Which of the crystals of space group P4/mmm has the wanted phonon-limited resistivity at 300 K

So here's the problem: of 14 crystals of space group P4/mmm, which one has a phonon-limited resistivity at 300 K of 26 μΩ cm, to within 1 μΩ cm? We'll compute the phonon-limited resistivity at 300 K one candidate at a time, with PBEsol in the unnamed code. So before starting, here is the Drude plasma energy of each candidate, as found in earlier calculations.

| candidate | Drude plasma energy (eV) |
|---|---|
| TaW3 | 7.29 |
| ZrHfCO | 6.91 |
| TaW2Mo | 7.00 |
| Nb3In | 4.01 |
| NiIr3 | 7.54 |
| TaAl3 | 5.70 |
| PtRh | 9.23 |
| In4NiPd | 7.31 |
| Hf2AlCu | 4.23 |
| NbCu2Ir | 5.50 |
| Ti2GaCu | 4.14 |
| AgAu2Sn | 6.97 |
| Al3AuRu2 | 5.18 |
| TiVC2 | 5.08 |

So for crystals of space group P4/mmm, the earlier results suggest a rule: when the Drude plasma energy is higher, the phonon-limited resistivity at 300 K is mostly lower. We use that to pick candidates. We start with TaW2Mo, and its phonon-limited resistivity at 300 K comes out at 4 μΩ cm. The value is below the target, so we move to Nb3In, with its lower Drude plasma energy of 4.01 eV. It gives 26 μΩ cm. That is within the tolerance, so this crystal is the one we were looking for, found after two runs.